**Which of the crystals that contain lithium has the wanted basal-plane product of resistivity and mean free path**

The task: among 8 crystals that contain lithium, find a crystal with a basal-plane product of resistivity and mean free path of 8.392 ×10⁻¹⁶ Ω m², within 0.300 ×10⁻¹⁶ Ω m². SIESTA 5.4.2 with PBE calculates one candidate after another. For each candidate, the volume per atom is already known from earlier calculations:

```
candidate	structure	volume per atom (Å³)
Li3In2	R-3m	19.407
LiAg	WC type	16.683
LiPt	WC type	13.936
LiIr	WC type	13.385
LiTi2	I4/mmm	18.284
LiTiS2	P-3m1	16.083
LiAg	I4_1/amd	16.356
LiPd	WC type	14.081
```

Earlier results for crystals that contain lithium guide the search. In these crystals, the basal-plane product of resistivity and mean free path is mostly larger when the volume per atom is larger.

Starting with LiIr, we find a basal-plane product of resistivity and mean free path of 5.262 ×10⁻¹⁶ Ω m².

Since the value is too low, we choose LiPd, with a larger volume per atom of 14.081 Å³. The calculation gives 9.503 ×10⁻¹⁶ Ω m².

A straight line through the last two results puts the target at a volume per atom of about 13.899 Å³. Among the crystals left, LiPt comes nearest with 13.936 Å³, and it gives 7.207 ×10⁻¹⁶ Ω m².

The results collected so far and the rule behind the search point to a volume per atom between 13.936 Å³ and 14.081 Å³. The untried candidates do not reach into this window, so the search closes without a find. Of the crystals computed, LiPd comes closest, with 9.503 ×10⁻¹⁶ Ω m².